Control of the minimum direct gap of B2SbN (single layer) by biaxial strain in its plane

The target is a minimum direct gap of 0.41 eV ± 0.01 eV for B2SbN (single layer). The required biaxial strain in its plane is found from r2SCAN runs in VASP. Calculations are available only at 0, +0.75, +1.5 and +2.25 %.

A first calculation at +0.75 % yields 0.39 eV. Since the result is too low and a single run fixes no direction, 0 % is tried next and gives 0.35 eV. Reversing direction to +1.5 % yields 0.42 eV. This meets the target of 0.41 eV within tolerance, ending the search after three runs. An exact 0.41 eV would follow at about +1.250 %, interpolated between runs.